The question is at which share of Se replaced by S the bulk modulus of CdSe (zinc blende) reaches 53.35 GPa, within 0.40 GPa. Calculations with PBEsol in VASP provide the answer. Calculations are available only at 0, 25, 50, 75 and 100 %, so the search is confined to these settings.

The search begins at 100 %, where the value is 61.86 GPa.
With the first run placed at one end of the range of settings and its result too high, the remaining candidates all lay on one side, and the following run, at 50 %, gave 56.87 GPa.
According to a linear estimate from the last two runs, the target lies near 15 %. At 25 %, the nearest setting available, the calculation yields 54.48 GPa.
Continuing in the same direction, the calculation at 0 % gives 52.58 GPa.
Between 0 % and 25 %, two adjacent settings among those available, the result passes through the target of 53.35 GPa without either one falling within the tolerance. Of these, 0 % is closer, at 52.58 GPa, and linear interpolation suggests the target would be met at about 10 %.